### Adjustment of share of Ga replaced by In to meet a longitudinal speed of sound specification for GaN (zinc blende)

Question: at which share of Ga replaced by In does the longitudinal speed of sound of GaN (zinc blende) reach 7.4 km/s, within 0.1 km/s? Calculations with PET-MAD-S 1.6 in UPET are used to answer it. Runs are available only at 0, 25, 50, 75 and 100 %.

A first calculation at 50 % returns 6.3 km/s.

That is too low, and one run does not show which way to go. A second run at 25 % gives 6.8 km/s.

The last step went the right way but not far enough, so 0 %, further on, is next. It gives 7.4 km/s.

Since this is within tolerance, the search ends after three runs.